### Search over the strain along [11-20] under uniaxial stress for a target band gap of NaBiS2 (R-3m)

For NaBiS2 (R-3m), the strain along [11-20] under uniaxial stress giving a band gap of 1.255 eV (within 0.010 eV) is determined by a series of PBEsol runs in the unnamed plane-wave code. No settings other than 0, +1, +2 and +3 % were considered in the runs.

Starting at 0 %, a value of 1.389 eV is obtained.

Since the value at the extreme setting was already too high, the search is limited to the settings on one side. +1 % is tried next and gives 1.327 eV.

Linear estimation from the last two results gives about +2.2 %. At +2 %, the nearest setting available, 1.261 eV is obtained.

With this, the tolerance is satisfied. In total, three runs were made.